Dependence of the minimum direct gap of TiBr2 (single layer) on the strain along a shortest lattice vector under uniaxial stress

This section determines the strain along a shortest lattice vector under uniaxial stress that brings the minimum direct gap of TiBr2 (single layer) to 0.412 eV, to within 0.008 eV, using LDA as implemented in FLEUR. The crystal structures were relaxed beforehand with a different method, r2SCAN. Calculations are available only at the settings -1.2, 0, +1.2 and +2.4 %.

The search begins at 0 %, where the result is 0.365 eV. Since the result is too low and its dependence on the setting is not yet known, a second calculation is made at +1.2 %, giving 0.314 eV. A straight line fitted to the previous two runs crosses the target at about -1.1 %. The next calculation uses the closest available setting, -1.2 %, and yields 0.417 eV. Since this value is within the tolerance of the target value, no further runs are needed.